We wish to determine the share of In replaced by Al for which InP (zinc blende) has a Young's modulus of 99.0 GPa, allowing a tolerance of 2.0 GPa. Each trial is a calculation with PBE, carried out in CP2K 2026.2. Only the settings 0, 25, 50, 75 and 100 % may be used for runs. Intermediate values are not accessible.

The calculation at 25 %, our starting point, gives 89.1 GPa.

Because the value is too low and its dependence on the setting is not yet known, a second run follows at 50 %. It gives 98.8 GPa. This lies within the tolerance of the target, and the search ends here after two runs.